### SrZrTe6 (single layer): finding the right biaxial strain in its plane for a target film height

This search looks for the biaxial strain in its plane that brings the film height of SrZrTe6 (single layer) to 9.27 Å (tolerance 0.01 Å). Calculations use MACE-MPA-0 in MACE 0.3.16. The available settings are limited to 0, +1.2, +2.4 and +3.6 %, and the answer must be sought among these.

Run 1 at +2.4 % gives 9.19 Å. Below target. A second run at +1.2 % should show the direction. It gives 9.27 Å. That matches 9.27 Å within the tolerance. Search finished.